### Screening crystals of space group R-3m for a specified volume per atom

This section searches 13 crystals of space group R-3m for a volume per atom of 10.1 Å³, with a tolerance of 0.8 Å³. We compute the volume per atom of one candidate after another with r2SCAN in the unnamed plane-wave code.

The following table lists the mean atomic mass of each candidate, which is known beforehand.

| candidate | mean atomic mass (u) |
|---|---|
| W | 183.8 |
| LaH3 | 35.5 |
| Zr3N2 | 60.3 |
| K2CaC2O6 | 21.7 |
| Na2BrF | 36.2 |
| Na | 23.0 |
| NaTiO2 | 25.7 |
| Rh | 102.9 |
| SnSb2 | 120.7 |
| B6As | 20.0 |
| LaAgS2 | 77.7 |
| TiCo | 53.4 |
| Sn | 118.7 |

Earlier calculations on crystals of space group R-3m reveal a trend: the crystals with a higher mean atomic mass mostly show a larger volume per atom as well. The search follows this trend.

For B6As, our first candidate, the calculation yields 9.2 Å³.

Since the result falls short of the target, the next candidate has a higher mean atomic mass. We take NaTiO2 (25.7 u) and find 10.4 Å³.

With this crystal the search reaches its goal. It takes two runs in all.